Pressure as a means of setting the volume per atom of NbWMo (P3m1)

At which pressure does the volume per atom of NbWMo (P3m1) attain 15.96 Å³, within a tolerance of 0.02 Å³? This question is addressed by PBEsol calculations in VASP 6.6.1. Calculations could be carried out only at 0, 2, 4 and 6 GPa.

We begin at 0 GPa, which gives 16.08 Å³. The value obtained so far is too high. Since pressure lowers the volume per atom, the next run used 2 GPa, which gave 15.96 Å³. The result agrees with the target of 15.96 Å³ within the tolerance, which concludes the search.